At which share of Sb replaced by Bi the ionisation energy of Sb2Se3 (single layer) reaches 6.0 eV, within 0.1 eV, is determined below by a series of PBEsol calculations in VASP. The available runs are restricted to the settings 0, 16.7, 66.7, 83.3 and 100 %.

At 16.7 %, the first run yields 5.5 eV. This is below the target, and a single run does not show in which direction to move. A second run is therefore made at 83.3 %. It gives 5.8 eV. Moving further in the same direction, to 100 %, gives 6.0 eV, since the previous step was insufficient. The result agrees with the target of 6.0 eV within the tolerance, so no further run is needed.